**Single layers that contain selenium: locating a crystal by its in-plane Young's modulus**

Calculations with MACE-MPA-0 in MACE, done one candidate at a time, were used to find which of 11 single layers that contain selenium has an in-plane Young's modulus of 44.75 N/m, within 4.00 N/m.

The mean nearest-neighbour distance of each candidate is known from earlier calculations:

| candidate | mean nearest-neighbour distance (Å) |
|---|---|
| Re2SeS3 | 2.4068 |
| NbSeS | 2.5308 |
| Pb2SeS | 2.7576 |
| HfPtTe2SeS | 2.6039 |
| Ga3InSe4 | 2.5252 |
| Al3GaTeSeS2 | 2.4341 |
| AlGa3TeSeS2 | 2.4399 |
| Mo2SeS3 | 2.4415 |
| TiGeSe2S2 | 2.4751 |
| BiSbSe3 | 2.8869 |
| SiGeSe2S2 | 2.3869 |

In single layers that contain selenium, the mean nearest-neighbour distance and in-plane Young's modulus have mostly moved in opposite directions in earlier results: a larger mean nearest-neighbour distance, a lower in-plane Young's modulus. That is used to pick the next candidate.

Starting with Mo2SeS3, the in-plane Young's modulus comes out as 137.77 N/m. Above target, so the next candidate has a larger mean nearest-neighbour distance: BiSbSe3 at 2.8869 Å. It gives 45.05 N/m. That is close enough to 44.75 N/m to be within the tolerance, so this crystal is the one sought.